The question in this section is which of 13 films that contain sulfur has an ionisation energy of 5.159 eV, to within 0.070 eV. The ionisation energy was calculated one candidate at a time with LDA in GPAW 26.7.0. Earlier calculations give the mean nearest-neighbour distance for every candidate, as shown in the following table.

| candidate | crystal structure | film | mean nearest-neighbour distance (Å) |
|---|---|---|---|
| Fe3Se2S4(001) | – | 8 Å, Se at the surface | 2.151 |
| SrPb2S3(001) | – | 9 Å, Pb at the surface | 2.843 |
| K2S(111) | antifluorite | 16.6 Å | 3.106 |
| Na2S(110) | antifluorite | 6.8 Å | 2.706 |
| Sn2Pb3S5(001) | – | 15 Å, Sn at the surface | 2.740 |
| Ge3S2O4(101) | – | 7 Å, S at the surface | 1.942 |
| LiAgS(100) | Cmcm | 6.8 Å | 2.348 |
| Bi3SbTe4S2(010) | Cm | 8.4 Å | 2.707 |
| Pb3TeSeS(11-20) | P3m1 | 4.3 Å | 2.757 |
| Zn3SeS2(100) | Imm2 | 7.6 Å | 2.261 |
| GeS2(0001) | P3_221 | 9.2 Å | 2.167 |
| NaLuS2(11-20) | R-3m | 5.7 Å | 2.599 |
| Pt3Se4S2(010) | Cm | 3.7 Å | 2.284 |

Previous results indicate that, for films that contain sulfur, those with a larger mean nearest-neighbour distance tend to have a lower ionisation energy. I used this to select the candidates.

First, SrPb2S3(001) was calculated, and the result is 4.732 eV. As this is too low, a crystal with a smaller mean nearest-neighbour distance was needed, and Na2S(110), at 2.706 Å, gives 4.718 eV. The result for Na2S(110) moved away from the target, against the rule of thumb, so the mean nearest-neighbour distance is clearly not all that matters. The search continues below. Since the result is too low, I moved to NaLuS2(11-20), whose mean nearest-neighbour distance is smaller at 2.599 Å, and this gives 4.781 eV. Based on a straight line through the last two results, the mean nearest-neighbour distance needed is about 1.957 Å. The closest remaining candidate is Ge3S2O4(101) (1.942 Å), giving 6.404 eV. The last two results give a linear estimate of about 2.446 Å for the mean nearest-neighbour distance. Among those left, LiAgS(100) comes nearest at 2.348 Å, and its result is 5.165 eV. This lies close enough to the target of 5.159 eV, so the search ended with this crystal after five runs.